Target: a maximum zone-centre phonon frequency without LO shift of 179 cm⁻¹, within 20 cm⁻¹, among 15 crystals that contain chlorine. Candidates are calculated one at a time with PBEsol in VASP.

Earlier calculations give the following values of mean nearest-neighbour distance for the candidates.

| candidate | mean nearest-neighbour distance (Å) |
|---|---|
| K4Br3Cl (Im-3m) | 3.37 |
| Cs2Ge2Br3Cl3 (Cm) | 2.75 |
| Li6NCl3 (P-3m1) | 2.25 |
| K2AgSbCl6 (Fm-3m) | 2.83 |
| PbBrCl (P4/nmm) | 2.90 |
| K2PdCl4 (P4/mmm) | 2.56 |
| K3Sb2Cl9 (P321) | 2.71 |
| KClO3 (P2_1/m) | 1.76 |
| Ti2NCl (P-3m1) | 2.22 |
| Ca2BiCl (P3m1) | 2.88 |
| ScCl3 (P6_3/m) | 2.50 |
| Ag3Br2Cl (P-6m2) | 2.79 |
| Na6ICl5 (Cmmm) | 2.80 |
| CdSnPbCl6 (P312) | 2.69 |
| Tl2WCl6 (Fm-3m) | 2.59 |

The choice relies on earlier results for crystals that contain chlorine: where the mean nearest-neighbour distance is larger, the maximum zone-centre phonon frequency without LO shift is mostly lower.

Starting with Cs2Ge2Br3Cl3, the calculation gives 246 cm⁻¹.

A candidate with a larger mean nearest-neighbour distance should bring the value down. The next one is Ca2BiCl, whose mean nearest-neighbour distance is 2.88 Å, and it gives 234 cm⁻¹.

Too high. Next is PbBrCl, with the larger mean nearest-neighbour distance of 2.90 Å, giving 179 cm⁻¹.

With a target of 179 cm⁻¹, this crystal meets the criterion, and no further crystals are needed.